The question is which pressure gives IrSn2 (fluorite) a density of 11.088 g/cm³, allowing a deviation of 0.020 g/cm³. I answer it with SevenNet, at the SevenNet-l3i5 level. Calculations can be done at 0, 1, 2 and 4 GPa and at no other settings.

At 0 GPa the result is 10.697 g/cm³. I next try 1 GPa, because the current value is too low and pressure raises the density. The run gives 10.794 g/cm³. A straight line through the last two runs reaches the target at about 4.0 GPa. The nearest setting available is 4 GPa, which gives 11.075 g/cm³. This meets the target of 11.088 g/cm³ within the tolerance, so no further run is needed.

The table below gathers every run from this entry, in the order I carried them out.

| pressure (GPa) | density (g/cm³) |
|---|---|
| 0 | 10.697 |
| 1 | 10.794 |
| 4 | 11.075 |